A target density among crystals of space group R-3

Out of 10 crystals of space group R-3, we want the one with a density of 4.5 g/cm³, within 0.2 g/cm³. Candidates are calculated in turn with PBEsol, using the unnamed code. Listed below is the known mean atomic mass for each of the candidates.

```
candidate	mean atomic mass (u)
Ni6CuS16	40.38
TiGeO3	33.70
LaFeO3	48.55
LiNbO3	29.57
Mo3Te4	114.04
CdTiO3	41.65
LiVC2O6	17.79
Mo3S4	59.44
Mo3Se4	86.25
CaSnF6	34.10
```

The choice follows a trend seen for crystals of space group R-3. Earlier results show that a higher mean atomic mass mostly comes with a higher density.

First up is Mo3S4, which gives 5.3 g/cm³. Since that is too high, we choose LaFeO3, with a lower mean atomic mass of 48.55 u, and obtain 7.2 g/cm³. That run for LaFeO3 moved away from the target. Mean atomic mass does not settle it by itself, and we carry on. Since that is too high, we choose LiVC2O6, with a lower mean atomic mass of 17.79 u, and obtain 3.2 g/cm³. A straight line through the last two results puts the target at a mean atomic mass of about 27.79 u. The nearest remaining candidate is LiNbO3, at 29.57 u, and it gives 4.4 g/cm³. The search stops with this crystal, since it is the one we were looking for.